## Search over pressure for the target lattice parameter c of Nb4P2O (P-6m2)

The goal is the pressure that brings the lattice parameter c of Nb4P2O (P-6m2) to 10.2438 Å, with a tolerance of 0.0070 Å. The runs use PBEsol in VASP. The available runs cover 0, 2, 4 and 8 GPa and no other settings.

At 0 GPa, the first calculation yields 10.3026 Å. The current result is too high, and pressure usually shortens the lattice parameters. The next run therefore uses 2 GPa and yields 10.2639 Å.

Continuing in the same direction, we run at 4 GPa, which returns 10.2300 Å. Both neighbouring settings, 2 GPa and 4 GPa, miss the tolerance, although their results lie on either side of the target of 10.2438 Å. Of the two, 4 GPa is closer, with 10.2300 Å. A linear estimate puts the target at about 3.2 GPa.